Aim: find among 11 crystals that contain sodium one whose effective electron mass is 0.354 mₑ, within 0.040 mₑ. Candidates are run one by one with SCAN in VASP.

For each candidate, the band gap from previous calculations is listed below.

| candidate | structure | band gap (eV) |
|---|---|---|
| Na2TeO3 | P-3 | 3.547 |
| Na2BiSbO6 | R3 | 2.069 |
| NaAsCO | R3m | 3.103 |
| NaReS4 | I4_1/amd | 0.467 |
| KNa3O2 | Pn-3m | 1.975 |
| KNa3Te2O6 | P-3 | 3.843 |
| NaInO2 | P6_3/mmc | 1.268 |
| NaAlTe2 | I4/mcm | 1.740 |
| NaCdCuTe2 | P-4m2 | 0.556 |
| NaPCO | R3m | 2.756 |
| NaLi2As | Heusler | 1.651 |

Earlier results for crystals that contain sodium show that those with a larger band gap mostly have a larger effective electron mass, which guides the choice here. A first run on NaAlTe2 returns an effective electron mass of 0.307 mₑ. That is too low, so a crystal with a larger band gap is next: KNa3O2, whose band gap is 1.975 eV. It gives 0.367 mₑ. This crystal is the one sought, and the search ends.